The question here is which of 12 films that contain magnesium reaches an electron affinity of 1.21 eV, give or take 0.07 eV. We calculated the electron affinity one candidate at a time, using PBE0@PBE in GPAW 26.7.0. Before these calculations, the crystal structures had been relaxed with PBE.

From earlier calculations we already know the band gap for every candidate. These values are shown here:

```
candidate        crystal structure                    film  band gap (eV)
CsMgHCl2(11-20)                  –   7 Å, H at the surface          5.895
MgCd2O3(10-10)               P-3m1                   5.6 Å          2.552
MgBe3O4(010)                    Cm                   5.7 Å          6.483
SrMg2N2(11-20)               P-3m1                   3.6 Å          2.116
BaMg2P2(11-20)               P-3m1                   6.6 Å          2.167
MgPbSeS(11-20)                 R3m                   4.0 Å          4.020
CsMgCl3(11-20)                   –  7 Å, Cl at the surface          6.745
MgZnO2(100)                 Pmn2_1                   5.0 Å          4.667
Mg2CdO3(010)                  Immm                   4.5 Å          3.849
Mg2PBr(11-20)                  R3m                   4.2 Å          3.254
MgTe(10-10)                 P6_3mc                   8.0 Å          3.445
MgF2(001)                   rutile                  10.8 Å          8.946
```

Among films that contain magnesium, earlier results show that a smaller electron affinity is mostly found where the band gap is larger. This guided our choice.

We started with MgTe(10-10), which gives 3.07 eV. The result is too high. CsMgCl3(11-20), with a band gap of 6.745 eV, is a candidate with a larger band gap, and it gives 1.45 eV. This is higher than we want, so we went to MgF2(001), whose band gap of 8.946 eV is larger. We get 1.20 eV. This matches 1.21 eV within the tolerance, so the search is over.